We look for the share of Pt replaced by Pd at which PtSi (Pnma) has a Young's modulus of 176.31 GPa. A difference of 0.80 GPa is allowed. The runs use MACE-MPA-0 in MACE. The available settings are 0, 25, 50, 75 and 100 %. Runs at any other setting are not possible.

The first setting is 100 %. It gives 159.29 GPa. The first setting lies at the end of the range. Its value is too low. So the search continues on the one side that is left, with 50 %. This gives 171.96 GPa. Fit a straight line to the last two points. It predicts the target at about 33 %. So we try 25 %, which gives 175.86 GPa. This meets the target. The search is over after three runs.

The next table gives every run from this text, from first to last.

| share replaced (%) | Young's modulus (GPa) |
|---|---|
| 100 | 159.29 |
| 50 | 171.96 |
| 25 | 175.86 |